## Finding the pressure that gives Cd2Ag4GeSnS8 (Pm) the wanted volume per atom

We want to know at what pressure the volume per atom of Cd2Ag4GeSnS8 (Pm) comes to 23.18 Å³, give or take 0.09 Å³. To find out, we run PET-MAD-S 1.6 in UPET. Calculations are limited to this set: 0, 1.5, 3 and 4.5 GPa.

Starting at 0 GPa, we obtain 23.76 Å³. We know that pressure lowers the volume per atom. With the current value too high, that points towards 1.5 GPa, and the run there gives 23.12 Å³. This is within the tolerance of the target, so the search stops here. For the record, interpolation between runs gives about 1.36 GPa for exactly 23.18 Å³.